**Matching a chosen ionisation energy within a set of films that contain sulfur**

We calculate the ionisation energy of 10 films that contain sulfur with LDA in GPAW, one candidate at a time, until one comes within 0.07 eV of 5.16 eV. For reference, the candidates and their mean nearest-neighbour distances from earlier calculations are:

| candidate | crystal structure | film | mean nearest-neighbour distance (Å) |
|---|---|---|---|
| Zn3SeS2(100) | Imm2 | 7.6 Å | 2.261 |
| CdHgTeS(11-20) | P3m1 | 6.5 Å | 2.519 |
| BaS(110) | rock salt | 8.9 Å | 2.987 |
| ZnCd2SeS2(010) | Cm | 4.0 Å | 2.310 |
| Ga2S3(010) | Cc | 9.5 Å | 2.230 |
| KMo3S3(0001) | P6_3/m | 4.4 Å | 2.480 |
| MgZn2S3(010) | Cm | 17.2 Å | 2.291 |
| La2S3(010) | Pnma | 8.2 Å | 2.718 |
| SrCa2S3(001) | – | 9 Å, Ca at the surface | 2.826 |
| ZnS(10-10) | wurtzite | 6.5 Å | 2.214 |

Among films that contain sulfur, a larger mean nearest-neighbour distance has mostly gone with a lower ionisation energy in earlier results, and the search uses this to choose candidates.

The first candidate is Ga2S3(010), and its ionisation energy comes out at 6.31 eV.

Above target. Going to a larger mean nearest-neighbour distance, we calculate La2S3(010) (2.718 Å) and get 5.11 eV.

This is the crystal we were looking for, and the search ends here.